**Search over the pressure for a target density of ScInSeO2 (P2/m)**

The aim is a density of 5.7 g/cm³ for ScInSeO2 (P2/m), within 0.1 g/cm³. The pressure required is searched for with PET-OMAD-S in UPET 0.3.1. Calculations are available for 0, 5, 10, 15 and 20 GPa only.

The search is started at 0 GPa, which gives 5.4 g/cm³.

It is known that pressure raises the density. As the current value is too low, 10 GPa is run next and gives 6.0 g/cm³.

A linear estimate from the last two runs places the target at about 5.0 GPa, so the nearest available setting, 5 GPa, is used. It gives 5.7 g/cm³.

The target is thus met within the tolerance after three runs.